# Lattice parameter b of Ti5C2N3 (C2/m) as a function of share of N replaced by B

Calculations with UPET at the PET-OMAD-S level are used to find the share of N replaced by B at which Ti5C2N3 (C2/m) has a lattice parameter b of 2.993 Å ± 0.001 Å. The permitted settings are 0, 4.76, 11.11 and 16.67 %. No other values can be requested.

Starting value: 3.015 Å at 16.67 %. The search started at an end of the setting range. That run gave a value above the target, so the remaining candidates all lie on one side of it. 11.11 % is next and gives 3.007 Å. A straight line through the last two runs reaches the target at about 1.4 %. The nearest available setting is 0 %, which gives 2.993 Å. The result matches 2.993 Å within the tolerance. The search ends after three runs.

Table of runs, in the order performed:

| share replaced (%) | b (Å) |
|---|---|
| 16.67 | 3.015 |
| 11.11 | 3.007 |
| 0 | 2.993 |